Search among crystals of space group R3m that contain silver for a specified mean nearest-neighbour distance

Among 11 crystals of space group R3m that contain silver, the one with a mean nearest-neighbour distance of 2.466 Å, within 0.050 Å, was sought. The mean nearest-neighbour distance was calculated for one candidate at a time at the r2SCAN level with VASP. The table below summarizes the mean atomic mass of the candidates, which was known prior to the search.

| candidate | mean atomic mass (u) |
|---|---|
| YTaCu8Ag2 | 82.8 |
| AgPO3 | 37.4 |
| Al2NiCu4Ag | 59.3 |
| AgSbS2 | 73.4 |
| AgNO3 | 34.0 |
| Ag3Au3Sn2 | 144.0 |
| CuAgSn | 96.7 |
| InAgAu | 139.9 |
| AgAsO3 | 46.2 |
| CrAgS2 | 56.0 |
| Cu2AgSn | 88.4 |

The choice of the next candidate was based on earlier results for crystals of space group R3m that contain silver, according to which a higher mean atomic mass is mostly accompanied by a larger mean nearest-neighbour distance. Initially, AgPO3 was calculated, and its mean nearest-neighbour distance was found to be 1.679 Å. Since the value fell short of the target, CuAgSn, with a higher mean atomic mass of 96.7 u, was calculated next, yielding 2.683 Å. Fitting a straight line to the last two results pointed to a mean atomic mass of about 83.9 u. Next was YTaCu8Ag2, with 82.8 u, the nearest available. Result: 2.559 Å. According to a linear estimate, the target corresponded to a mean atomic mass of about 72.4 u. The next candidate was AgSbS2 (73.4 u), which gave 2.566 Å. Contrary to expectation, the value obtained for AgSbS2 lies further from the target, showing that the mean atomic mass alone does not govern the outcome. The search was continued. As the value was too high, Al2NiCu4Ag was taken next because of its lower mean atomic mass of 59.3 u. A value of 2.483 Å was obtained. A value of 2.483 Å was found for Al2NiCu4Ag, which meets the target. The search thus required five runs.